Tuning the minimum direct gap of LuTlPI (R3m) through the biaxial strain in the (0001) plane

This study searches for the biaxial strain in the (0001) plane that brings the minimum direct gap of LuTlPI (R3m) to 3.182 eV, to within 0.007 eV, using HSE06@PBE calculations in GPAW. The crystal structures used here had been relaxed beforehand with PBE+D3(BJ). Only the settings -3.6, -2.4, -1.2 and 0 % were available for the runs.

A first calculation at 0 % returns 3.028 eV. The opening run sat at one end of the available settings, and the value it produced was too low. The remaining candidates all lie on one side, so -1.2 % comes next. Its result is 3.063 eV. The direction was correct, but the step fell short. Continuing to -2.4 % gives 3.186 eV. That value is close enough to the target of 3.182 eV, and no further runs are needed.

The following table gathers every run from the preceding description, in chronological order.

```
strain (%),minimum direct gap (eV)
0,3.028
-1.2,3.063
-2.4,3.186
```